Calculations with MACE-MPA-0, run in MACE 0.3.16, were used to find the biaxial strain in the (100) plane that brings the strain normal to the plane of Sr2RuSnO6 (I4/m) to 0.490 %, allowing a deviation of 0.100 %. For this question the available runs cover -1, -0.5, +0.5 and +1 % only.

A first calculation at -1 % returns 0.988 %.

Given that a crystal that is stretched in a plane usually gets thinner across it, a result that is too high calls for a move toward +0.5 %. The run there gives -0.477 %.

By a linear estimate from the last two runs, the target should lie near -0.49 %. Using the closest available setting, -0.5 %, gives 0.491 %.

This result lies within the tolerance, and the search ends.